Task: find which of 13 crystals of four elements has a band gap of 1.424 eV, within 0.200 eV. Band gap calculated one candidate at a time with evGW0@r2SCAN in VASP 6.6.1. Structures relaxed beforehand with r2SCAN.

Known mean atomic mass for all candidates:

| candidate | structure | mean atomic mass (u) |
|---|---|---|
| LaScAl2O6 | P-3m1 | 33.38 |
| MgSnPbTe3 | P3m1 | 122.17 |
| MgAg2SnS4 | Ama2 | 60.87 |
| LaYAl2O6 | P4/mmm | 37.78 |
| MgZnW2N4 | Imm2 | 64.17 |
| GaIn2Ag3S6 | C2/m | 67.94 |
| K2TaNbO6 | Fm-3m | 44.80 |
| InCuSeS | Cc | 72.35 |
| Sc2AlInN4 | C2/m | 35.97 |
| Ba2HfTiO6 | Fm-3m | 59.70 |
| Ca2ZrTiO6 | P4/mmm | 31.52 |
| Ba2ZrHfO6 | P4/mmm | 64.04 |
| Ca3ZrHfO7 | I4mm | 41.83 |

Among crystals of four elements, those with a higher mean atomic mass have mostly had a smaller band gap in earlier results, so the search uses mean atomic mass as a guide.

Start with LaYAl2O6: 4.963 eV.

Above target. The next candidate, InCuSeS, has a higher mean atomic mass of 72.35 u and returns 0.379 eV.

Estimate by straight line: mean atomic mass ≈ 64.47 u. Next MgZnW2N4 (64.17 u): 1.111 eV.

Linear estimate: mean atomic mass about 60.67 u. Closest remaining candidate MgAg2SnS4 (60.87 u): 1.437 eV.

This is the crystal sought. Search closed.